The task is to find, among 14 crystals that contain caesium, a crystal with an effective hole mass of 1.084 mₑ, give or take 0.070 mₑ. We compute the candidates one by one with PBE in CP2K. The relaxed structures come from PBEsol. Earlier calculations give the minimum direct gap of each candidate. They are listed below.

```
candidate	structure	minimum direct gap (eV)
CsTlGe2Cl6	P4/mmm	0.61
CsRbPb2I6	P4/mmm	1.17
CsSi	I4_1/acd	1.11
CsRbSn2Cl6	P4/mmm	0.65
Cs2Pt3Se2S2	Fmm2	1.50
CsLiTaNbO6	R3m	2.58
CsInSe3	P2_1/c	1.40
CsLiSnN2	P-4m2	0.86
Cs3Bi7Se12	Cm	0.60
Cs2S3	Cmc2_1	1.41
Cs3Sb	Fm-3m	1.15
Cs2Pb2Br3Cl3	Pmmm	1.45
Cs2HgO2	I4/mmm	2.30
CsLiH2O2	Pm	3.06
```

For crystals that contain caesium, those with a larger minimum direct gap mostly have a larger effective hole mass. We use this to choose the next candidate.

1. For CsRbSn2Cl6, the first candidate, the effective hole mass is 0.070 mₑ.
2. The value is below the target. We move to a larger minimum direct gap and try Cs2Pt3Se2S2 (1.50 eV), which gives 1.094 mₑ.

The result meets the target of 1.084 mₑ, so this is our crystal.